The pressure at which the band gap of H2C7S6 (P-1) reaches 1.714 eV, within 0.040 eV, is sought here by calculations with HSE06+D3 in VASP 6.6.1. The settings considered here are restricted to 0, 2, 4 and 6 GPa.

At 0 GPa, a value of 2.132 eV is obtained. The first calculation used the setting at one end of the range and gave a value above the target. The search was accordingly restricted to the remaining side, where 2 GPa yielded 1.788 eV. The change was in the correct direction but insufficient. A run further on, at 4 GPa, yields 1.610 eV. No setting was found that meets the target. The results for 2 GPa and 4 GPa, which are adjacent, enclose 1.714 eV, yet both lie outside the tolerance. The nearest value, 1.788 eV, is obtained with 2 GPa, and a straight line between the two results reaches the target at roughly 2.8 GPa.